Among 11 crystals that contain germanium, one with an isotopically pure lattice thermal conductivity at 300 K of 18.66 W/(m K), within 2.00 W/(m K), is to be found. Candidates are calculated one by one with r2SCAN in the unnamed plane-wave code. The following table gives the known mean atomic mass of each candidate.

| candidate | mean atomic mass (u) |
|---|---|
| CdAg2GeTe4 (I-42m) | 113.9 |
| CdGeAs2 (I-42d) | 83.7 |
| SiGe (zinc blende) | 50.4 |
| Zn2SiGeSb4 (I-4) | 89.8 |
| TiGeO4 (Pmc2_1) | 30.7 |
| ZnAu2GeTe4 (I-4) | 130.3 |
| CdCu2GeTe4 (I-42m) | 102.8 |
| TiGe3O8 (Pmmm) | 32.8 |
| Ge5Sn3 (R3m) | 89.9 |
| SiGe5N8 (R-3m) | 35.9 |
| ZnCu2GeTe4 (I-4) | 96.9 |

Earlier calculations on crystals that contain germanium show that the isotopically pure lattice thermal conductivity at 300 K mostly decreases as the mean atomic mass increases. This rule, which we apply only to crystals that contain germanium, guides the choice. Starting with Ge5Sn3, we find an isotopically pure lattice thermal conductivity at 300 K of 13.35 W/(m K). This is too low, so we turn to a crystal with a lower mean atomic mass: Zn2SiGeSb4, with 89.8 u. It gives 17.64 W/(m K). This is the crystal we were looking for, so the search ends after two runs.